Which of 10 crystals of two elements has a maximum atomic spin moment of 1.1 μB, to within 0.1 μB? We calculate the maximum atomic spin moment for one candidate at a time, using r2SCAN in the unnamed plane-wave code. For each candidate, the mean nearest-neighbour distance has been calculated before, and we gather these values in the table below.

| candidate | structure | mean nearest-neighbour distance (Å) |
|---|---|---|
| FeMo | CsCl type | 2.613 |
| CrBr2 | rutile | 2.535 |
| VO2 | Pnma | 1.845 |
| FePt3 | P4/mmm | 2.740 |
| FeCo | CsCl type | 2.458 |
| FeMo | P4/nmm | 2.595 |
| FePd3 | P4/mmm | 2.724 |
| TiCu2 | Cmcm | 2.581 |
| CoAg | R-3m | 2.687 |
| CoCu | CsCl type | 2.438 |

Earlier results give a useful hint here. For crystals of two elements, a larger mean nearest-neighbour distance mostly goes together with a larger maximum atomic spin moment, so we can use the mean nearest-neighbour distance of each candidate to guide the choice.

1. Beginning with FeMo (P4/nmm), we find 2.7 μB.
2. We are above the target and therefore move to a smaller mean nearest-neighbour distance. For CoCu, at 2.438 Å, we find 1.9 μB.
3. Since the result is too high, we choose VO2, whose mean nearest-neighbour distance of 1.845 Å is smaller. The calculation gives 0.8 μB.

We now check whether any candidate remains worth computing. The results collected so far, interpreted through the rule that guided the search, indicate that the wanted crystal has a mean nearest-neighbour distance between 1.845 Å and 2.438 Å. Among the untried candidates there is none with a mean nearest-neighbour distance in that range, so the search for 1.1 μB ends here after three runs. The closest value we reached was 0.8 μB, belonging to VO2.